**Searching among crystals that contain lead for a chosen band gap**

This study searches among 16 crystals that contain lead for one with a band gap of 1.090 eV, to within 0.100 eV, calculating candidates one by one with HSE06@PBE in GPAW. All crystals were first relaxed with PBE, and the calculations were then performed on the relaxed structures. The table below gives the known mean atomic mass of every candidate.

| candidate | structure | mean atomic mass (u) |
|---|---|---|
| Ca2SnPbO6 | C2/m | 50.21 |
| Zn3WPb3Sb2O14 | P321 | 63.87 |
| Ca2Hf3PbO9 | P4/mmm | 64.45 |
| K2SnPbCl6 | P4/mmm | 61.68 |
| HfSnPb2O6 | P4/mmm | 80.76 |
| ZrHfPb2O6 | P4mm | 78.01 |
| BaZr2PbO6 | Amm2 | 62.30 |
| Ag2GePbSe4 | I-4 | 101.43 |
| Hg3PbTe2Se2 | Pm | 152.76 |
| ZnPbTe2 | P3m1 | 131.94 |
| Hg4PbS5 | Imm2 | 116.99 |
| HfSi2PbN4O2 | P1 | 52.99 |
| Pb3TeSe2 | C2/c | 151.19 |
| GePbC2 | P3m1 | 75.96 |
| ZrAl2PbO6 | R32 | 44.84 |
| Cd3PbSe2S2 | Pm | 95.81 |

Earlier results for crystals that contain lead show that those with a higher mean atomic mass mostly have a smaller band gap. This trend guides the choice of the next candidate. Starting with Hg3PbTe2Se2, we obtain 0.775 eV. The result lies below the target, so the next choice is Pb3TeSe2, with a lower mean atomic mass of 151.19 u. This gives 0.861 eV. The value is below the target. The next candidate therefore has a lower mean atomic mass: ZnPbTe2, at 131.94 u, gives 1.082 eV. Its result matches the target of 1.090 eV within the tolerance, so the search stops after three runs with this crystal.